For K3NaTe2O6 (P-3), the biaxial strain in the (0001) plane is to be found at which the mean nearest-neighbour distance comes to 2.128 Å, with a tolerance of 0.001 Å. The runs are done with r2SCAN+D4 in VASP 6.6.1. No settings other than -3.6, -2.4, -1.2 and 0 % are accessible for the runs.

A starting run at 0 % yields 2.138 Å. It is known that stretching a crystal usually moves its atoms apart. With the current value too high, the search was therefore moved to -2.4 %, which gave 2.118 Å. The linear estimate from the last two runs is about -1.2 %. At -1.2 %, the closest setting available, 2.128 Å is obtained. Since the tolerance is satisfied, the search stops at this point, after three runs.